## Which of the crystals that contain gold has the wanted density

One candidate at a time, MACE-MPA-0 calculations in MACE 0.3.16 give the density of 8 crystals that contain gold, until one reaches 8.2 g/cm³ within 0.2 g/cm³.

Each candidate's mean atomic mass is already available, as listed here.

| candidate | mean atomic mass (u) |
|---|---|
| In8CuAu (C222) | 117.9 |
| K2NbAuO4 (P-6m2) | 54.0 |
| Ni3AuSn2 (P-3m1) | 101.7 |
| Al2Cu2Ag2Au3 (P3m1) | 109.7 |
| Au2Sb (P4/nmm) | 171.9 |
| NiAuPd2Ge2 (P-6m2) | 102.3 |
| Sr2NbAuO6 (Fm-3m) | 56.1 |
| LiAu2Sn2Pb (R3m) | 140.9 |

Within crystals that contain gold, earlier results link a higher mean atomic mass to a higher density in most cases. This points the search to the next candidate. First comes Au2Sb, whose density is 13.3 g/cm³. Since the value exceeds the target, Ni3AuSn2 follows, with a lower mean atomic mass of 101.7 u. It yields 11.1 g/cm³. To lower the result, we choose Sr2NbAuO6, whose mean atomic mass of 56.1 u is lower. The calculation gives 6.6 g/cm³. No crystal meeting the condition was found in three runs. Taken together with the guiding rule, the results narrow the wanted mean atomic mass to the interval between 56.1 u and 101.7 u. The untried candidates all lie outside it, so the search ends. The closest value obtained was 6.6 g/cm³, for Sr2NbAuO6.